Which of 16 crystals that contain sulfur has a density of 2.513 g/cm³, within 0.200 g/cm³? The density is calculated with PET-OMAD-S in UPET 0.3.1, one candidate at a time. Each candidate's mean atomic mass is known beforehand and is shown in the following table.

| candidate | mean atomic mass (u) |
|---|---|
| GaBiS3 (R3c) | 74.98 |
| ZrHfSi2SeS (P4mm) | 72.82 |
| Mg4CdS5 (I-4m2) | 36.99 |
| Ge6Te2Se3S (Pm) | 80.00 |
| Na2ZnSnSe3S (Cm) | 62.38 |
| Be3Cd3Se5S (P3m1) | 65.93 |
| SnS2 (rutile) | 60.94 |
| Ba3AsPS8 (P3m1) | 59.57 |
| Mg3Se2S (P3m1) | 43.82 |
| AlTlSeS (R3m) | 85.60 |
| K2S (Pnma) | 36.75 |
| BeS (wurtzite) | 20.54 |
| HfSO (P2_13) | 75.52 |
| Pb5SeS4 (I4/mmm) | 124.32 |
| Ga2TeS (R-3m) | 74.78 |
| LiAgS2 (Pnnm) | 44.73 |

For crystals that contain sulfur, earlier results indicate that the mean atomic mass and the density tend to rise together: a higher mean atomic mass mostly means a higher density. The choice of candidates follows this.

Starting with GaBiS3, the calculation gives 5.696 g/cm³. This is above the target, and K2S is chosen next for its lower mean atomic mass of 36.75 u. It yields 2.044 g/cm³. The last two results, joined by a straight line, point to a mean atomic mass of about 41.66 u. Running Mg3Se2S (43.82 u), the nearest remaining, gives 2.923 g/cm³. A straight line through the last two results puts the target at a mean atomic mass of about 40.52 u. Of the candidates left, Mg4CdS5 comes nearest (36.99 u), and it gives 2.675 g/cm³. This is the crystal sought, since its result meets the target of 2.513 g/cm³.